Among 9 crystals of three elements, you look for a maximum zone-centre phonon frequency without LO shift of 228.35 cm⁻¹, with a tolerance of 20.00 cm⁻¹. The calculations run one by one in VASP with BLYP. The table below lists the mean atomic mass of every candidate, which is already known.

```
candidate  structure  mean atomic mass (u)
Ca4Bi2O       I4/mmm                  84.9
Sc3AlN4       P4/mmm                  27.2
Al4SbAs3       P-43m                  56.8
GeSiC2           R3m                  31.2
V2FeMo       Heusler                  63.4
Mg3BeTe4       P-43m                  74.0
V2FeW        Heusler                  85.4
AgPN2          I-42d                  41.7
HfGeO4          Cmmm                  52.5
```

Past results for crystals of three elements guide the search. In these crystals a higher mean atomic mass mostly means a lower maximum zone-centre phonon frequency without LO shift. The first candidate is Sc3AlN4, and its maximum zone-centre phonon frequency without LO shift comes out as 732.56 cm⁻¹. To bring the value down, you take Al4SbAs3, with a higher mean atomic mass (56.8 u), and obtain 368.35 cm⁻¹. A straight line through the last two results puts the target at a mean atomic mass of about 68.2 u. Of the candidates left, V2FeMo comes nearest with 63.4 u, and it gives 239.52 cm⁻¹. That matches the target of 228.35 cm⁻¹, and the search ends after three runs.